Which of 15 crystals that contain nitrogen has a shear modulus of 91 GPa, within 7 GPa? The shear modulus is calculated with PBEsol in the unnamed code, one candidate at a time.

Values of formation energy for the candidates, taken from earlier calculations:

```
candidate	formation energy (eV/atom)
AlGaInN3 (Cm)	-0.648
Sc3AlN4 (P4/mmm)	-1.802
YScIn2N4 (R-3m)	-0.862
Ta2Nb2CN (P3m1)	-0.788
Ge2N2O (Cmc2_1)	-0.620
Nb2Ag2N3F3 (C2)	-1.220
Ti2AlN (P6_3/mmc)	-1.292
Ta2NbVN4 (Pmm2)	-1.303
Ta2WN3 (Amm2)	-0.985
HfNbMo2N4 (P2/m)	-0.980
YScAlGaN4 (Pm)	-1.265
Ti3Nb2N5 (R-3m)	-1.623
ScCu2N2Cl (P-6m2)	-0.372
ScInN2 (Imma)	-0.895
Ti2VCN2 (I4/mmm)	-1.443
```

Among crystals that contain nitrogen, those with a higher formation energy have mostly had a lower shear modulus in earlier results, and the choice of candidates follows this.

First candidate: Ta2Nb2CN, giving 127 GPa.

Too high, hence a higher formation energy. Ge2N2O, at -0.620 eV/atom, gives 60 GPa.

By a straight line through the last two results, the target lies at a formation energy of about -0.698 eV/atom. AlGaInN3 (-0.648 eV/atom) is nearest and yields 88 GPa.

The value falls inside the tolerance, so the search stops with this crystal.